# Which of the films with (11-20) faces has the wanted ionisation energy

This entry looks for an ionisation energy of 5.7 eV, to within 0.1 eV, among 13 films with (11-20) faces, calculating one candidate at a time with r2SCAN in GPAW.

From earlier runs, the band gap of each candidate is as follows.

```
candidate	crystal structure	film	band gap (eV)
In3AsPN(11-20)	P3m1	7.9 Å	0.8
ZnCdTeSe(11-20)	R3m	8.6 Å	1.9
Ga2SbAs(11-20)	P3m1	8.3 Å	1.3
KClO3(11-20)	R3m	11.4 Å	5.7
Si2Ge3Sn(11-20)	P3m1	8.1 Å, H-capped	1.4
Cd2PCl(11-20)	R3m	10.8 Å	1.2
Al2GaSb3(11-20)	P3m1	8.7 Å	1.0
Al2InPN2(11-20)	P3m1	6.9 Å	0.8
CdHgTeS(11-20)	P3m1	8.7 Å	1.4
Al2GaAs3(11-20)	P3m1	10.1 Å	1.1
YH2Cl(11-20)	P6/mmm	3.8 Å	3.2
MgBeHgS3(11-20)	P3m1	7.7 Å	2.4
Ba2PCl(11-20)	R-3m	9.2 Å	1.5
```

Earlier results for films with (11-20) faces show that those with a larger band gap mostly have a higher ionisation energy. This guides the choice among the candidates.

1. The search starts with In3AsPN(11-20), whose ionisation energy comes out at 5.3 eV.
2. The result lies below the target, so the search moves to a larger band gap. Si2Ge3Sn(11-20), at 1.4 eV, gives 4.7 eV.
3. So the rule of thumb fails for Si2Ge3Sn(11-20), whose result moved away from the target. Other factors besides band gap are at work, and the search continues. With the value too low, YH2Cl(11-20) comes next for its larger band gap of 3.2 eV, and it gives 6.3 eV.
4. A linear estimate from the last two results places the target near a band gap of 2.5 eV. The closest remaining candidate is MgBeHgS3(11-20) (2.4 eV), which gives 6.0 eV.
5. The two most recent results, joined by a straight line, point to a band gap of roughly 1.6 eV. Ba2PCl(11-20), with 1.5 eV, is the nearest remaining candidate, and its calculation gave 3.0 eV.
6. The linear estimate from the last two results is a band gap of about 2.3 eV. Of the crystals left, ZnCdTeSe(11-20), at 1.9 eV, is nearest, and it gives 5.7 eV.

Found it. This crystal meets the tolerance after six runs.